The question is which of 15 films with (001) faces that contain nitrogen has an ionisation energy of 2.09 eV, to within 0.10 eV. To answer it, we calculate the ionisation energy candidate by candidate, using PBEsol in VASP. Each candidate's mean nearest-neighbour distance is known from earlier calculations, as shown in this table:

| candidate | crystal structure | film | mean nearest-neighbour distance (Å) |
|---|---|---|---|
| Zr2N2O(001) | Pnma | 8.4 Å | 2.0357 |
| Ta2SbN5(001) | – | 10 Å, Sb at the surface | 1.9725 |
| Sc2InN3(001) | Immm | 9.6 Å | 2.1399 |
| LaY2N3(001) | – | 15 Å, La at the surface | 2.3840 |
| SiN2(001) | Pa-3 | 4.4 Å | 1.5821 |
| Sc2GaN3(001) | I4/mmm | 19.7 Å | 2.1301 |
| Ta2VN5(001) | – | 10 Å, V at the surface | 1.9061 |
| YN(001) | rock salt | 9.7 Å | 2.3296 |
| AlN(001) | rock salt | 4.0 Å | 2.0245 |
| ScN(001) | rock salt | 6.7 Å | 2.1824 |
| Sb3N5(001) | Cmcm | 15.6 Å | 2.0417 |
| GaN(001) | – | 8 Å, Ga at the surface | 2.0875 |
| Sc3Ga2N5(001) | C2/m | 19.7 Å | 2.0663 |
| ZrNF(001) | P2_1/c | 10.6 Å | 2.0710 |
| YScInN3(001) | – | 10 Å, Y at the surface | 2.2068 |

We can use a trend seen in earlier results for films with (001) faces that contain nitrogen. Those with a larger mean nearest-neighbour distance mostly have a lower ionisation energy, which tells us where to look. We begin with YN(001), and the result is 3.22 eV. We are above the target, which points to a larger mean nearest-neighbour distance. The next candidate is LaY2N3(001), with a mean nearest-neighbour distance of 2.3840 Å, and it gives 2.05 eV. So this is the crystal we were looking for, and the search stops here after two runs.